Among 12 crystals that contain oxygen, we look for one with a band gap of 3.0 eV, within 0.1 eV. The band gap is calculated for one candidate at a time with PBE+D3(BJ) in VASP 6.6.1. The starting point is the mean nearest-neighbour distance of each candidate, which earlier calculations have already supplied:

<table>
<tr><th>candidate</th><th>mean nearest-neighbour distance (Å)</th></tr>
<tr><td>VGaHg4O8 (F222)</td><td>1.89</td></tr>
<tr><td>AlGa3C2O2 (Pm)</td><td>1.93</td></tr>
<tr><td>VOF3 (P4_1)</td><td>1.73</td></tr>
<tr><td>Li2H2SO5 (P2_1)</td><td>1.42</td></tr>
<tr><td>PtIrO4 (P-3m1)</td><td>2.04</td></tr>
<tr><td>NaHg3O2 (Pmma)</td><td>2.21</td></tr>
<tr><td>GaAgSeO (R3m)</td><td>2.40</td></tr>
<tr><td>SrZrI2O2 (P4mm)</td><td>2.57</td></tr>
<tr><td>NbCuSe2O7 (Cmcm)</td><td>1.82</td></tr>
<tr><td>Si2GeSnO8 (P1)</td><td>1.69</td></tr>
<tr><td>SrHg2SnO5 (P3m1)</td><td>2.34</td></tr>
<tr><td>MgCd3O4 (P3m1)</td><td>2.12</td></tr>
</table>

The choice of candidates is guided by what earlier results show for crystals that contain oxygen: a larger mean nearest-neighbour distance usually comes with a smaller band gap.

1. For VGaHg4O8, tried first, the band gap is 0.8 eV.
2. This is too low, so the next candidate should have a smaller mean nearest-neighbour distance: Li2H2SO5, with 1.42 Å. It gives 5.9 eV.
3. A straight line through the last two results puts the target at a mean nearest-neighbour distance of about 1.69 Å. Of the candidates left, Si2GeSnO8 comes nearest (1.69 Å), and it gives 3.1 eV.

This result is within the tolerance, and so this crystal is the answer to the search.